Using r2SCAN+D4 in VASP 6.6.1, I calculate the band gap of 10 crystals that contain gallium one at a time until one gives 1.42 eV within 0.10 eV. I used structures that had been relaxed beforehand with PBEsol.

Below, the candidates are listed with their known mean atomic mass.

```
candidate    structure  mean atomic mass (u)
GaIn2SbAs2        P3m1                    95
AlGaIn2O6        P-6m2                    42
AlGa2InO6           R3                    38
GaAlN2            P3m1                    31
Al3GaInB3N8         Pm                    26
GaAlSb2           P3m1                    85
Ga2TeSeS            Cc                    76
Al2GaInP4          R3m                    45
Cs2LiGaI6       P4/mmm                   110
Al2GaInSb4        Pmm2                    91
```

My choice was guided by earlier results for crystals that contain gallium. In these, a higher mean atomic mass mostly comes with a smaller band gap.

My first calculation is for GaAlSb2 and gives 0.52 eV.

Too low, so next comes Ga2TeSeS with a lower mean atomic mass of 76 u, giving 1.44 eV.

It matches the target of 1.42 eV, so the search ends with this crystal.